Search for the biaxial strain in the (0001) plane that gives Zn2HgS3 (P3m1) a target density

The question is at which biaxial strain in the (0001) plane the density of Zn2HgS3 (P3m1) reaches 5.55 g/cm³, within 0.01 g/cm³. Calculations with PBEsol in VASP 6.6.1 answer it. Calculations can be performed at -1, -0.5, 0, +0.5 and +1 % and at no other setting.

Run 1: 0 %. Result: 5.59 g/cm³. The last result was too high. It follows from physics that stretching a crystal usually lowers its density. The search accordingly proceeds to +0.5 %. The run gives 5.55 g/cm³. This value is within the tolerance around the target of 5.55 g/cm³. The search is complete after two runs.